Finding the biaxial strain in the (010) plane that gives VReMo2S8 (Imm2) a chosen effective hole mass

We want the biaxial strain in the (010) plane at which VReMo2S8 (Imm2) has an effective hole mass of 0.861 mₑ, within 0.020 mₑ. To find it, runs are made with r2SCAN+rVV10 in VASP. The calculations use structures that had previously been relaxed with r2SCAN+D3(BJ). Runs are possible at -2.4, -1.2, 0 and +1.2 % and at no other settings.

At 0 %, the starting point, the result is 0.828 mₑ.

The value is too low. A single run cannot tell us in which direction to move, so we try +1.2 % next, which gives 0.770 mₑ.

Drawing a straight line through the last two results, we expect the target at about -0.7 %. The nearest setting we can use is -1.2 %. It gives 0.908 mₑ.

The target of 0.861 mₑ lies between the results for -1.2 % and 0 %, which are neighbouring settings, yet neither result falls within the tolerance. The closer of the two is 0 %, with 0.828 mₑ. A straight line between the two results reaches the target at about -0.5 %.